Target effective electron mass within crystals that contain indium

Target: an effective electron mass of 0.37 mₑ, within 0.01 mₑ, among 13 crystals that contain indium. Candidates are run one by one with PBEsol in VASP 6.6.1.

The minimum direct gap of each candidate, known from earlier calculations:

```
candidate           minimum direct gap (eV)
Al2InP2N (Imm2)                         0.8
LaInTeO (R3m)                           1.6
Mg2Al3InO8 (R-3m)                       3.6
In2Pb2O5 (Ima2)                         1.1
MgInSe2I (P2/m)                         0.8
Zn2Al3InSe8 (C2)                        1.7
ScIn2BiO6 (P-3m1)                       2.1
Al2Ga5InN8 (I-4m2)                      1.7
Al3InAs4 (R3m)                          0.9
Al2GaInSb4 (Cm)                         0.4
GaIn4P5 (I-4)                           0.8
NaInCl4 (R-3m)                          2.4
Al3InP4 (Amm2)                          1.4
```

Among crystals that contain indium, a larger minimum direct gap has mostly gone with a larger effective electron mass in earlier results, and the choice follows this. The search starts with Al3InP4, which gives 0.33 mₑ. The result falls short, so the search moves to a larger minimum direct gap: LaInTeO (1.6 eV) yields 0.37 mₑ. With this result the search is complete: this crystal meets 0.37 mₑ.